The task is set for MgZnO2 (R-3m). At which biaxial strain in the (0001) plane does its minimum direct gap come to 3.31 eV, within 0.01 eV? Calculations with PBE in FLEUR are used to answer this. Relaxation of the structures was done beforehand, with LDA. Runs are possible only at -1.5, -1, -0.5 and 0 %.

The first run is made at 0 %. It gives 3.24 eV. Too low a value was returned by the first run. That run had been made at an extreme setting. For this reason the remaining candidates all lie on one side, and -1 % is taken next. The result is 3.31 eV. The tolerance is met, so no further runs are needed.